The mean nearest-neighbour distance of crystals of three elements and selection of a candidate with the target value

Among 12 crystals of three elements, the one with a mean nearest-neighbour distance of 2.454 Å, within 0.030 Å, was sought. The mean nearest-neighbour distance was calculated for one candidate at a time at the PET-MAD-S 1.6+D3(BJ) level with UPET. The mean atomic mass of each candidate, which is already known, is listed in the following table.

```
candidate     structure  mean atomic mass (u)
Bi3SbTe6            R3m                 151.4
Mg5Se2S3            R3m                  37.6
YNiSb      half-Heusler                  89.8
GeSn5N8              Pm                  55.6
ZrHfO4           I4_1/a                  55.6
Ba2ZnAs2           Ibam                  98.0
Mo4Se5S3             Cm                  72.9
HgCdSe2              Cm                 117.7
Cd4Te3Se          P-43m                 113.9
LaLuO3             Pnma                  72.4
SiGeO4            I-4m2                  27.5
W4Te3Se5             Cm                 126.1
```

Candidates were selected with the help of earlier results for crystals of three elements, which show that a higher mean atomic mass mostly coincides with a larger mean nearest-neighbour distance.

The first candidate was Ba2ZnAs2, for which a mean nearest-neighbour distance of 2.838 Å was obtained.

This result is too high, so a crystal with a lower mean atomic mass was chosen next: GeSn5N8, whose mean atomic mass is 55.6 u. It gave 1.976 Å.

Fitting a straight line to the last two results pointed to a mean atomic mass of about 79.1 u. Next was Mo4Se5S3, with 72.9 u, the nearest available. Result: 2.453 Å.

This crystal matches the target of 2.454 Å within the tolerance and was accordingly taken as the result of the search.